**Finding a crystal with a chosen work function among films with (001) faces that contain silicon**

To find which of 10 films with (001) faces that contain silicon has a work function of 4.1 eV within 0.1 eV, candidates are calculated one at a time with PBE in SIESTA. Earlier calculations give the mean nearest-neighbour distance of each candidate, as listed below.

```
candidate      crystal structure                     film  mean nearest-neighbour distance (Å)
MgAlCuSi(001)                  –   7 Å, Si at the surface                                 2.48
Fe3NiSi4(001)                  –   9 Å, Ni at the surface                                 2.29
TiSi(001)                   Pnma                    7.5 Å                                 2.47
CaSi(001)                      –  10 Å, Ca at the surface                                 2.75
Ni2SiGe(001)              P2_1/m                   17.3 Å                                 2.33
BaSi(001)                   Cmcm                    8.3 Å                                 2.90
TiSi2(001)                  Cmcm                    3.6 Å                                 2.48
PdSi(001)                   Pnma                    9.1 Å                                 2.46
NiSi(001)                  P2_13                    6.7 Å                                 2.33
Ni2PdSi3(001)                  –   8 Å, Pd at the surface                                 2.31
```

Earlier results for films with (001) faces that contain silicon show that those with a larger mean nearest-neighbour distance mostly have a smaller work function. This guides the choice of the next candidate.

The search starts with BaSi(001), whose work function comes out as 2.1 eV.

Too low, so PdSi(001) is tried next, with a smaller mean nearest-neighbour distance of 2.46 Å. Its result is 4.6 eV.

Too high, so TiSi2(001) is tried next, with a larger mean nearest-neighbour distance of 2.48 Å. Its result is 4.1 eV.

This crystal is the one that was looked for, so the search ends after three runs.